This page tracks a search among 11 crystals of two elements. The goal is an elastic constant C33 of 486.03 GPa, give or take 10.00 GPa. Candidates are calculated one by one with PET-OMat-S in UPET.

For each candidate, the volume per atom is known from earlier calculations. The table lists these values.

```
candidate,volume per atom (Å³)
FeMo2 (P-3m1),14.4
Ta5P6 (P6_3/mcm),16.8
NiRu3 (P-6m2),13.2
NiPd (P4/mmm),13.2
WN (WC type),10.4
NbSi2 (I4/mmm),14.9
AlMo2 (I4/mmm),15.6
TiMo3 (P4/mmm),15.7
Al3Mo2 (I4/mmm),15.5
Ga3Mo2 (P4/m),15.5
In2Ni3 (R-3m),15.5
```

We pick candidates using earlier results for crystals of two elements. In that group, a larger volume per atom mostly means a lower elastic constant C33.

For AlMo2, the first candidate, we get 222.18 GPa. The value falls short. NiRu3 has a smaller volume per atom, namely 13.2 Å³. We calculate it and get 484.81 GPa. The result is close enough to the target. So this crystal is the one we wanted.